To find a minimum direct gap of 5.27 eV within 0.20 eV among 11 crystals that contain germanium, candidates are calculated one at a time with HSE06@PBE in GPAW. Structural relaxation was carried out beforehand with r2SCAN. Known values of mean atomic mass for the candidates are given below.

| candidate | structure | mean atomic mass (u) |
|---|---|---|
| Cs2GeF6 | Fm-3m | 50.3 |
| GeSnO4 | P-42_1m | 42.6 |
| ZrSi2GeO8 | C2/m | 29.0 |
| SiGe | I2_12_12_1 | 50.4 |
| Si3GeO8 | C2/m | 23.7 |
| MgGe2SnO7 | C2 | 36.4 |
| SiGeO4 | P2/c | 27.5 |
| ZrGeO4 | Cmmm | 38.0 |
| Ge3Te2Se | P-3m1 | 92.0 |
| BaGeH2O4 | I-42d | 34.5 |
| Si5GeC6 | P3m1 | 23.8 |

The choice uses the trend found earlier for crystals that contain germanium: a higher mean atomic mass mostly comes with a smaller minimum direct gap. We start with MgGe2SnO7, whose minimum direct gap comes out as 4.54 eV. A lower mean atomic mass should raise the result, so ZrSi2GeO8 (29.0 u) is calculated next, giving 5.15 eV. After two runs, ZrSi2GeO8 meets the target with 5.15 eV.